At which biaxial strain in the (10-10) plane does the volume per atom of YSc2InN4 (R-3m) reach 12.49 Å³, within 0.03 Å³? Calculations with PBEsol in VASP answer this. Runs could be performed at -1, 0, +1 and +2 % and at no other settings.

To begin with, a run at -1 % gives 12.13 Å³. Here the value was too low, and stretching a crystal usually gives it more volume. The next setting chosen on that basis was +1 %, giving 12.48 Å³. That result is within the tolerance, and no further runs were needed.